The aim is to find, among 10 crystals that contain titanium, a crystal with a mean nearest-neighbour distance of 2.57 Å, to within 0.02 Å. Each candidate is calculated in turn with SevenNet-0 in SevenNet. Below, I list the known mean atomic mass of every candidate.

```
candidate      structure  mean atomic mass (u)
Ti6C5N             P-3m1                 30.11
Ti2NClF2            Pmmm                 30.53
ZrTiSiGe              Pm                 59.95
Ba2TiPbO6          Fm-3m                 62.57
TiTa2C3             Immm                 74.30
Ba2ZrTiO6           Pmm2                 50.97
BaSrTiSnO6          Pmmm                 48.75
Sr2HfTiO6         P4/mbm                 49.76
ZrTi2O6             C222                 31.44
TiFeSb      half-Heusler                 75.16
```

Within crystals that contain titanium, earlier results link a higher mean atomic mass to a larger mean nearest-neighbour distance in most cases. I let this steer the search.

I start with Ba2ZrTiO6, which gives 2.16 Å. The result is below the target. Next is TiFeSb, whose mean atomic mass is higher at 75.16 u. It gives 2.56 Å. It matches the target of 2.57 Å, and I stop after two runs.